# Searching crystals that contain cobalt for a given density

Using PET-OMat-S in UPET, we go through 11 crystals that contain cobalt one at a time, looking for a density of 6.20 g/cm³ within 0.20 g/cm³. The table below gives the mean atomic mass of each candidate, which is known beforehand.

| candidate | mean atomic mass (u) |
|---|---|
| MnCo2 (Fmmm) | 58 |
| CrCo3Si4 (R3) | 43 |
| CoGe (CsCl type) | 66 |
| Fe8Co5Pd3 (Cmm2) | 66 |
| Co3Ru (C2/m) | 69 |
| FeCoC4 (R-3m) | 27 |
| CoRu4 (R-3m) | 93 |
| Co2SeC (Pmn2_1) | 52 |
| Mn2CoIrGe2 (P-6m2) | 84 |
| Zr2CoCu (Pm) | 76 |
| CoIr2Sn3 (Cmmm) | 133 |

Earlier results for crystals that contain cobalt show that those with a higher mean atomic mass mostly have a higher density. We use this to guide the choice.

We begin with CoGe, which gives 8.71 g/cm³.

Above the target, so we choose FeCoC4, whose mean atomic mass of 27 u is lower, and obtain 5.74 g/cm³.

Drawing a straight line through the two latest results, we expect the target near a mean atomic mass of 33 u. We take CrCo3Si4 (43 u) and get 6.26 g/cm³.

This is the crystal we were looking for, found after three runs.